At which share of Pb replaced by Mg does the Poisson's ratio of PbS (rock salt) reach 0.243, within 0.003? We answer this with PBEsol calculations in VASP 6.6.1. The calculations cover only the settings 0, 25, 50, 75 and 100 %.

A first calculation at 100 % returns 0.217.
With the first run at the outermost setting and its value too low, all remaining settings lie on a single side. The calculation therefore continues with 75 %, which yields 0.245.
This meets the target 0.243 within the tolerance and ends the search after two runs.